Matching a wanted density within crystals of space group R-3m that contain oxygen

This part records a search among 11 crystals of space group R-3m that contain oxygen for a density of 8.601 g/cm³, within 0.200 g/cm³. Each candidate was calculated on its own with HSE06 in the unnamed code.

Here are the candidates with their mean atomic mass, which I had before the search.

<table>
<tr><th>candidate</th><th>mean atomic mass (u)</th></tr>
<tr><td>Zn2HgO3</td><td>63.2</td></tr>
<tr><td>AlGaAg2O4</td><td>47.1</td></tr>
<tr><td>AlGaCu2O4</td><td>36.0</td></tr>
<tr><td>Mn4C3O</td><td>34.0</td></tr>
<tr><td>InCuO2</td><td>52.6</td></tr>
<tr><td>AlGaAu2O4</td><td>69.3</td></tr>
<tr><td>BaPd4O8</td><td>53.2</td></tr>
<tr><td>CuAuO2</td><td>73.1</td></tr>
<tr><td>AlAgO2</td><td>41.7</td></tr>
<tr><td>Hf4C3O</td><td>95.7</td></tr>
<tr><td>NiAgO2</td><td>49.6</td></tr>
</table>

Among crystals of space group R-3m that contain oxygen, the earlier calculations mostly pair a higher mean atomic mass with a higher density. I applied this rule only to crystals of space group R-3m that contain oxygen when choosing the next candidate. The search began with AlGaAu2O4, which gave a density of 9.945 g/cm³. Since the result was too high, the next candidate needed a lower mean atomic mass. I chose Zn2HgO3, with 63.2 u, and got 8.646 g/cm³. That matches the target of 8.601 g/cm³ within the tolerance, which makes this crystal the one sought. The search took two runs.